An electron affinity of 2.84 eV, within 0.08 eV, is to be found among 9 films that contain nitrogen. Calculations with rev-vdW-DF2 in CP2K are carried out for one candidate at a time. Prior to these calculations, the structures had been relaxed with r2SCAN. For each candidate, the band gap has already been calculated. The values are given below.

| candidate | crystal structure | film | band gap (eV) |
|---|---|---|---|
| Sc3AlN4(11-20) | R-3m | 6.2 Å | 1.15 |
| AlBN2(11-20) | R3m | 8.5 Å | 2.49 |
| MgSiN2(010) | Pna2_1 | 16.2 Å | 3.00 |
| ScAl5N6(010) | C2/m | 8.8 Å | 0.82 |
| Sc3In2N5(010) | Immm | 6.8 Å | 1.24 |
| Ga2In2AsN3(11-20) | R3m | 5.3 Å | 0.26 |
| GaAlN2(010) | Cm | 7.9 Å | 2.16 |
| AlGa3PN3(010) | Cm | 5.0 Å | 1.29 |
| Sn3N4(0001) | P6_3/m | 3.4 Å | 1.19 |

In earlier results for films that contain nitrogen, the electron affinity mostly falls as the band gap rises, a larger band gap going with a smaller electron affinity. This trend guides the selection.

1. As the first candidate, MgSiN2(010) is taken. Its electron affinity comes out as 2.74 eV.
2. Since the value falls short of the target, a candidate with a smaller band gap is chosen, namely AlBN2(11-20) (2.49 eV). The calculation yields 2.77 eV.

Since this value lies within the tolerance, the crystal is identified as the one that was sought, two runs having been made in all.